The search covers 11 crystals that contain vanadium, with a target formation energy of -1.343 eV/atom and a tolerance of 0.060 eV/atom. The formation energy of one candidate at a time is calculated with PBE in CP2K 2026.2.

Earlier calculations give the following values of mean nearest-neighbour distance for the candidates.

```
candidate	mean nearest-neighbour distance (Å)
VGe2Pb (R3m)	2.69
VNiSi (half-Heusler)	2.37
VNiPt (Imm2)	2.61
Nb2VSi5Ge (I4mm)	2.64
BiVO4 (C2/c)	1.91
Li2TaVS6 (R3)	2.31
TiV2WGe8 (C222)	2.60
HfV2Co2 (I4/mmm)	2.43
BiVO4 (P2/m)	1.96
TiTa2VB4 (P2/m)	2.22
TaVN2 (P-6)	2.04
```

As a guide, earlier data on crystals that contain vanadium show that the formation energy is mostly higher for those whose mean nearest-neighbour distance is larger.

1. The calculation for HfV2Co2, chosen first, gives a formation energy of 0.055 eV/atom.
2. Too high. Moving to a smaller mean nearest-neighbour distance, the next candidate is BiVO4 (P2/m) (1.96 Å), with a result of -1.510 eV/atom.
3. A linear estimate based on the last two results points to a mean nearest-neighbour distance of about 2.01 Å, and TaVN2, the nearest remaining candidate at 2.04 Å, yields -1.143 eV/atom.

Outcome of the screening: no match. Expected range of mean nearest-neighbour distance, from the results and the search rule: 1.96 Å to 2.04 Å. Untried candidates in that range: none. Closest computed value: -1.510 eV/atom, for BiVO4 (P2/m).